Tuning the band gap of WMo3S8 (Imm2) by varying the biaxial strain in the (010) plane

Runs with PBE+D3(BJ) in VASP 6.6.1 were used to locate the biaxial strain in the (010) plane at which the band gap of WMo3S8 (Imm2) equals 0.75 eV to within 0.02 eV. The set of possible settings is fixed: -1.5, 0, +1.5 and +3 %.

At 0 %, the first calculation gives 0.80 eV.

Too high, and one result says nothing about the direction. The next run, at +3 %, gives 0.48 eV.

The results at 0 % and +3 % fall on either side of the target, so +1.5 % was chosen between them. It gives 0.74 eV.

That result is within the tolerance of the target, which ends the search.

Interpolated, the exact target of 0.75 eV corresponds to about +1.25 %.